**Screening crystals that contain molybdenum for a chosen formation energy**

Out of 16 crystals that contain molybdenum, which has a formation energy of -0.7227 eV/atom, within 0.0200 eV/atom? I computed candidates one after another with PBE+D3(BJ) in GPAW 26.7.0. Previous calculations provide the mean nearest-neighbour distance for each candidate, listed below.

\begin{tabular}{lr}
\hline
candidate & mean nearest-neighbour distance (Å) \\
\hline
WMoSe4 (P-6m2) & 2.5297 \\
MoGeN2F4 (Amm2) & 1.7711 \\
LiMo3S6 (P-3m1) & 2.4263 \\
VMoTe3S (P3m1) & 2.5895 \\
W3MoS8 (Pm) & 2.4112 \\
Nb2Mo2Se5S3 (P3m1) & 2.4974 \\
LiMo3Te6 (P-3m1) & 2.7387 \\
TaMoP2Cl2 (P-6m2) & 2.4900 \\
TaMoTe2S2 (P3m1) & 2.5444 \\
VMoS4 (P-6m2) & 2.3723 \\
TiMo3Se8 (Pmm2) & 2.5258 \\
Nb3MoSe3S5 (Pm) & 2.4741 \\
NbWMoS6 (P1) & 2.4093 \\
Mo2TeS3 (P3m1) & 2.4574 \\
WMoSe4 (Pmmn) & 2.5287 \\
Mo2SeS3 (P2\_1/m) & 2.4192 \\
\hline
\end{tabular}

Going by past results for crystals that contain molybdenum, those with a larger mean nearest-neighbour distance mostly show a higher formation energy, and the candidate is chosen accordingly.

First candidate MoGeN2F4, result -1.4401 eV/atom. Too low. A larger mean nearest-neighbour distance should help, so the next candidate is VMoS4, with a mean nearest-neighbour distance of 2.3723 Å. It gives -1.0069 eV/atom. Fell short. Next, TaMoTe2S2, whose mean nearest-neighbour distance is larger at 2.5444 Å, gives -0.6611 eV/atom. A straight line through the last two results puts the target at a mean nearest-neighbour distance of about 2.5137 Å. Closest among those left is TiMo3Se8 (2.5258 Å), which gives -0.7294 eV/atom. It matches -0.7227 eV/atom, which ends the search after four runs.